# Picking one of the crystals that contain aluminium by its volume per atom

The target is a volume per atom of 11.58 Å³, with a tolerance of 0.60 Å³. There are 12 crystals that contain aluminium to choose from. We calculate them one at a time, with PBE in SIESTA.

Here are the candidates with their mean atomic mass. These values are known in advance.

| candidate | structure | mean atomic mass (u) |
|---|---|---|
| AlGaSbAs | Pmm2 | 73.3 |
| La2AlNiO6 | R-3 | 45.9 |
| LaAl3Ag2 | P6/mmm | 72.6 |
| Al3SbAs2 | P3m1 | 58.8 |
| Nb2AlC | P6_3/mmc | 56.2 |
| HfAl3 | I4/mmm | 64.9 |
| Al2CoRu | P4mm | 53.5 |
| Al2Ga | CdI2 type | 41.2 |
| Sc2AlInO6 | R3 | 32.8 |
| YAlO3 | R-3c | 32.8 |
| ZrHf5Al2N2 | Cm | 106.6 |
| HfAlC2 | P-6m2 | 57.4 |

The mean atomic mass is a good guide here. For crystals that contain aluminium, earlier results show that a higher mean atomic mass mostly means a larger volume per atom. We choose candidates with this in mind.

1. The search starts at HfAl3. There the volume per atom is 17.19 Å³.
2. The result is above what we want. We turn to Al2Ga, which has a lower mean atomic mass of 41.2 u. Its calculation gives 17.06 Å³.
3. The target is lower than this. We move to a crystal with a lower mean atomic mass. That is Sc2AlInO6, at 32.8 u. The result is 11.49 Å³.

This crystal is the one we wanted. The search ends after three runs.